For WMo3 (P2/m), we search for the strain along [001] under uniaxial stress that yields a volume per atom of 15.452 Å³ within 0.007 Å³, running PBEsol calculations in GPAW. Runs are available at -0.75, 0, +0.75 and +1.5 % and at no other settings.

We begin at -0.75 % and obtain 15.361 Å³. The value so far is too low. Since stretching a crystal usually gives it more volume, the search moves to 0 %, which gives 15.408 Å³. The linear estimate from the last two runs points to about +0.70 %. We run the nearest available setting, +0.75 %, and obtain 15.456 Å³. This value, 15.456 Å³ at +0.75 %, meets the target, and the search stops.